Which of the crystals of space group I4/mmm that contain ruthenium comes closest to a target density of states near the Fermi level

Here the task is to pick, out of 9 crystals of space group I4/mmm that contain ruthenium, one whose density of states near the Fermi level is 0.73 states/eV per atom, within 0.03 states/eV per atom. Each candidate is run separately with HSE06 in the unnamed code.

Here is the mean nearest-neighbour distance for each candidate, taken from earlier calculations:

\begin{tabular}{lr}
\hline
candidate & mean nearest-neighbour distance (Å) \\
\hline
V7Ru & 2.5279 \\
RuMo2 & 2.6510 \\
Al4Co2AgRu & 2.4678 \\
Ta2Ru & 2.7529 \\
Ru8W & 2.6455 \\
Al4Co2CuRu & 2.4431 \\
Al4Co2RhRu & 2.4966 \\
AlRu7 & 2.5781 \\
Nb2Ru & 2.7496 \\
\hline
\end{tabular}

For crystals of space group I4/mmm that contain ruthenium, earlier results suggest that a larger mean nearest-neighbour distance usually comes with a higher density of states near the Fermi level, so the choice follows that trend.

For RuMo2, the first candidate, the calculation gives 0.84 states/eV per atom. To bring the value down, AlRu7 is next, as its mean nearest-neighbour distance is smaller (2.5781 Å). The result is 0.74 states/eV per atom. This crystal matches 0.73 states/eV per atom within tolerance, which ends the search.